## Tuning the pressure of BaTe (rock salt) by biaxial strain in the plane normal to [111]

This memo records a search for the biaxial strain in the plane normal to [111] at which BaTe (rock salt) reaches a pressure of 0.53 GPa, give or take 0.05 GPa. All runs use PBE in the unnamed plane-wave code. For this check, calculations are possible at -2.5, -2.08, -1.67, -1.25, -0.83, +0.83, +1.67, +2.08 and +2.5 % only, and I cannot add intermediate settings.

A first calculation at +2.08 % yields -0.58 GPa. The value so far is too low. Since stretching a crystal lowers the pressure in it, I moved to -1.25 %, which gave 0.38 GPa. The straight line through the last two results meets the target at about -1.77 %. At -1.67 %, the closest setting, the result is 0.51 GPa. That meets the target within tolerance. I ended the search after three runs.